Finding a crystal with a given minimum direct gap among crystals that contain zinc

Among 9 crystals that contain zinc, we look for one whose minimum direct gap equals 4.4 eV to within 0.1 eV. The minimum direct gap is calculated with SCAN+rVV10 in VASP, one candidate after another. All crystal structures had first been relaxed with r2SCAN, and the calculations were then carried out on those structures.

We already know the mean atomic mass of all the candidates, and it is given in the following table.

\begin{tabular}{lr}
\hline
candidate & mean atomic mass (u) \\
\hline
ZnCdSe2 (Pmn2\_1) & 83.93 \\
CdZnS2 (Pmn2\_1) & 60.48 \\
Mg4ZnO5 (I4/mmm) & 24.26 \\
ZnIn4P4S (R3m) & 68.06 \\
ZnCdO2 (Pmn2\_1) & 52.45 \\
ZnCdTe2 (Pmn2\_1) & 108.25 \\
Zn2SiSnO6 (R3) & 37.35 \\
TiZnCu2Se4 (I-42m) & 69.53 \\
ZnGa2In2CdO8 (Pm) & 48.20 \\
\hline
\end{tabular}

Earlier results for crystals that contain zinc show that those with a higher mean atomic mass mostly have a smaller minimum direct gap, and this guides our choice among the candidates.

The first candidate is ZnCdO2, and the calculation gives a minimum direct gap of 0.4 eV.

Since the value is too low, the search turns to a lower mean atomic mass, choosing Mg4ZnO5 (24.26 u). It gives 4.4 eV.

The result lies close enough to the target of 4.4 eV, and this crystal is therefore the one sought.